The aim here is to find the shear strain between [010] and [100] at which ZrHf3O8 (Amm2) attains a band gap of 4.321 eV, to within 0.006 eV. The answer comes from calculations with PBEsol, run in CP2K. The atomic positions and cell shapes come from a prior relaxation at the PBE level. Within this study, a crystal can be computed at 0, +1.12, +2.25 and +3.38 % only.

At 0 %, the starting point, the calculation returns 4.340 eV. With the extreme setting of the first run giving too high a result, every remaining candidate lay on a single side of it. Of these, +1.12 % was tried next, and the calculation returned 4.325 eV. This meets the target within the tolerance, and two runs were needed in all.